## The pressure at which Nb (bcc) reaches the target lattice parameter a

This search looks for the pressure at which the lattice parameter a of Nb (bcc) equals 3.263 Å, with a tolerance of 0.002 Å. The calculations are done with PET-OMAD-S in UPET. Results can be obtained at 0, 1.5, 3 and 6 GPa, but not at intermediate settings.

The search begins at 6 GPa, which gives 3.232 Å. It is established that pressure usually shortens the lattice parameters. With the value so far too low, the search continues at 3 GPa. The result is 3.252 Å.

A straight line through the last two runs reaches the target at about 1.3 GPa. The nearest available setting is 1.5 GPa, which gives 3.263 Å. This meets the tolerance. The search is complete.